The question is which pressure brings the lattice parameter a of In (I4/mmm) to 3.368 Å, within 0.006 Å. It is answered by PBE calculations carried out with GPAW 26.7.0. Runs are available at 0, 1, 2, 3 and 4 GPa and at no intermediate or further settings.

The first calculation is done at 3 GPa and gives 3.357 Å.

The result so far is too low. Since pressure usually shortens the lattice parameters, the next run used 2 GPa, which gave 3.387 Å. The results for the neighbouring settings 2 GPa and 3 GPa enclose 3.368 Å, but both miss it by more than the tolerance. The search therefore finds no suitable setting. The closest value is 3.357 Å for 3 GPa, and a straight line between the two results gives about 2.6 GPa.